## Finding a crystal with a target formation energy among crystals that contain mercury

We screen 11 crystals that contain mercury for a formation energy of -0.57 eV/atom, allowing 0.04 eV/atom, with sequential PBEsol calculations in Quantum ESPRESSO. The table below gives the volume per atom of every candidate from earlier calculations.

```
candidate           volume per atom (Å³)
Hg5Te3Se2 (R3m)                   32.394
ScGaHgO4 (R3m)                    12.468
Zn4HgS5 (R3m)                     20.300
Zn3Cd2HgS6 (Pm)                   21.914
Al2CdHg3Pd2 (Pm)                  18.689
K2HgO2 (I4/mmm)                   20.845
ZnCd2HgSe4 (P-4m2)                26.814
Hg4TeSe3 (P-43m)                  30.331
CdHgTeSe (Pmm2)                   31.506
CoHgO2 (R3m)                      13.576
Hg6Te5Se (Cm)                     33.739
```

Among crystals that contain mercury, earlier results indicate that the volume per atom and the formation energy mostly rise together, with a larger volume per atom pointing to a higher formation energy. This guides the search.

The first candidate is Hg5Te3Se2, whose formation energy comes out at -0.14 eV/atom. The result lies above the target, which points to ZnCd2HgSe4 with its smaller volume per atom of 26.814 Å³. It yields -0.48 eV/atom. A smaller volume per atom should lower the result, so we calculate Zn3Cd2HgS6, with 21.914 Å³, and find -0.64 eV/atom. The search does not yield a crystal. By the guiding rule and the computed results, a suitable crystal has a volume per atom above 21.914 Å³ and below 26.814 Å³. None of the candidates left untried meets this condition. The nearest value among the results belongs to Zn3Cd2HgS6 and amounts to -0.64 eV/atom.